## Search among crystals that contain calcium for a given minimum direct gap

Goal: among 11 crystals that contain calcium, find one with a minimum direct gap of 1.414 eV within 0.100 eV. The minimum direct gap is computed with PBEsol in VASP for one candidate after another.

I collected the formation energy of the candidates from earlier calculations in the following table.

| candidate | structure | formation energy (eV/atom) |
|---|---|---|
| Ca2HfSnO6 | P4/mmm | −2.781 |
| Ca2Nb2O7 | C2/m | −3.025 |
| BaCaZrHfO6 | F-43m | −3.375 |
| Ca2NbBiO6 | I4/m | −2.483 |
| CaH2CS3Cl | C2/m | −0.665 |
| Ca2In2O5 | Pmm2 | −2.153 |
| Ca2TaAlO6 | P4/mmm | −3.107 |
| CaLaScO4 | I4mm | −2.830 |
| Ca2SbCl | P3m1 | −1.479 |
| CaF2 | rutile | −3.901 |
| CaZnF4 | Cmmm | −3.081 |

Earlier results for crystals that contain calcium show that those with a higher formation energy mostly have a smaller minimum direct gap. This relation guides the choice among the candidates.

Starting with CaZnF4, I obtain a minimum direct gap of 4.900 eV.

The value lies above the target, which points to a higher formation energy. The next candidate is Ca2SbCl, with −1.479 eV/atom, and it yields 1.371 eV.

This crystal meets the criterion, so I stopped after two runs.